Finding the right minimum direct gap among crystals of four elements

We want a crystal with a minimum direct gap of 3.0 eV, within 0.1 eV, from a list of 12 crystals of four elements. Method: PBE, program: CP2K, one candidate per run.

From earlier calculations we already know the mean nearest-neighbour distance for every candidate. Here they are:

```
candidate            mean nearest-neighbour distance (Å)
HfCdSbN (P3m1)                                     2.268
ZnHgSiSe4 (I-4)                                    2.399
YAl3InN5 (Imm2)                                    2.101
Na2NbBiO6 (R3)                                     2.086
Mg4ZrSiO8 (C2/m)                                   1.922
Sc2AlGaO6 (R3)                                     1.964
Ba3SrZr2O8 (Amm2)                                  2.266
CsRbTiCl6 (F-43m)                                  2.664
SnPbTeSe (Cm)                                      3.047
LaTi2TaO8 (I-4m2)                                  1.896
Ta2PbAs2O9 (I4/mmm)                                2.036
Cs2ZrWCl6 (P-3m1)                                  2.768
```

Earlier results for crystals of four elements show that those with a larger mean nearest-neighbour distance mostly have a smaller minimum direct gap, which helps pick the next candidate.

Run 1 is SnPbTeSe, and the minimum direct gap comes out as 0.3 eV. That falls short. Trying a smaller mean nearest-neighbour distance with Ba3SrZr2O8 (2.266 Å) gives 3.1 eV. That matches 3.0 eV within the tolerance, so this is our crystal.